# Adjusting the biaxial strain in the (010) plane until Hf5SnN6 (C2/m) has the required volume per atom

Goal: find the biaxial strain in the (010) plane at which Hf5SnN6 (C2/m) has a volume per atom of 11.98 Å³ (±0.04 Å³). All runs used PBEsol in VASP. Runs are only available at -2.4, -1.2, 0, +1.2 and +2.4 %.

A first run at -1.2 % gives 11.81 Å³. The value is too low, and since stretching a crystal usually gives it more volume, the next run uses +1.2 %. It gives 12.18 Å³. A linear estimate from the last two runs points to about -0.1 %, so I ran the nearest setting, 0 %: 11.99 Å³. That is within the tolerance, so the search stops here.